We search for the strain along [001] under uniaxial stress that brings the volume per atom of InNi2Sb (Pmma) to 17.411 Å³, with a tolerance of 0.008 Å³. Each run uses PET-OMat-S in UPET 0.3.1. The calculations can be set up for the following settings and no others: -2, -1, 0, +1 and +2 %.

A first run at 0 % returns 17.486 Å³. It is known that stretching a crystal usually gives it more volume. The value so far is too high, so the next run uses -2 %, with a result of 17.407 Å³.

The result lies within the tolerance, and the target of 17.411 Å³ is met after two runs. Interpolated between the runs, 17.411 Å³ corresponds to about -1.90 %.